Selecting from crystals of space group Cm that contain oxygen by mean nearest-neighbour distance

Using GPAW with PBE, we calculate the mean nearest-neighbour distance of 9 crystals of space group Cm that contain oxygen, one at a time, until one reaches 1.6679 Å within 0.0100 Å. The candidates and their known mean atomic mass are as follows.

| candidate | mean atomic mass (u) |
|---|---|
| Zn3CdO4 | 46.6 |
| ZrTi5N4O6 | 30.2 |
| SiGeO4 | 27.5 |
| ZnCdO2 | 52.4 |
| Hf2Si2SO7 | 46.4 |
| TaVO5 | 44.6 |
| HfTi2GeO8 | 39.6 |
| TaNbO5 | 50.6 |
| Ba2SrTi4PbO12 | 47.6 |

We are guided by a trend from earlier results for crystals of space group Cm that contain oxygen: a higher mean atomic mass mostly comes with a larger mean nearest-neighbour distance. Starting with Ba2SrTi4PbO12, we obtain a mean nearest-neighbour distance of 2.0424 Å. The result is above the target. Next is SiGeO4, with a lower mean atomic mass of 27.5 u, giving 1.6718 Å. This crystal is the one we were looking for, and the search ends here after two runs.